Goal: find the biaxial strain in the (0001) plane at which the volume per atom of Co3RuSi3Ge (R3) reaches 11.66 Å³, within 0.02 Å³. We run PBEsol calculations in VASP. We can run the calculations only at -1.5, -0.75, 0, +0.75 and +1.5 %.

We begin with -0.75 %, which yields 11.45 Å³.

We know that stretching a crystal usually gives it more volume. With the value too low, the next setting is +0.75 %, and it returns 11.66 Å³.

That is within the tolerance. The search takes two runs in total.